How to find the thickness of a film with (110) faces that gives InSb (zinc blende) a wanted ionisation energy

We want to find the thickness of a film with (110) faces at which InSb (zinc blende) has an ionisation energy of 4.797 eV, allowing 0.006 eV either way. Each run is a calculation with r2SCAN in GPAW. Runs are available at 4.7, 7, 9.4 and 11.7 Å and at no other settings.

Starting at 7 Å, the calculation returns 4.811 eV. That is too high. With one run we cannot yet tell which way to go, so we try 4.7 Å next and get 5.014 eV. The last step went the wrong way, so we go to the other side, to 9.4 Å. This gives 4.797 eV. That is within the tolerance, and no further runs are needed.